At which share of Ga replaced by Al does the band gap of Ga3InSbAs3 (Cm) reach 0.982 eV, within 0.040 eV? We answer this with r2SCAN calculations in the unnamed plane-wave code. We can only run the calculation at the following settings: 0, 33.3, 66.7 and 100 %.

We begin with 33.3 %, which gives 0.720 eV. That is too low, and from a single run we cannot tell which way to go. A second run at 66.7 % gives 0.974 eV. This matches the target of 0.982 eV within the tolerance, so the search stops after two runs.